**Birefringence of C (diamond) and the strain along [111] under uniaxial stress required for a given value**

Calculations with r2SCAN+D4 in the unnamed code are carried out at several values of the strain along [111] under uniaxial stress until the birefringence of C (diamond) lies within 0.006 of -0.027. Results can be obtained at -2.4, -1.2, 0, +1.2 and +2.4 % and at no other setting.

The initial run is made at 0 % and gives 0.000. The result lies above the target. To learn which way to go, a second calculation is made at +1.2 %, giving 0.034. A straight line through the last two runs reaches the target at about −1.0 %. The nearest available setting, −1.2 %, gives -0.030. This falls within the tolerance of the target, so the search ends.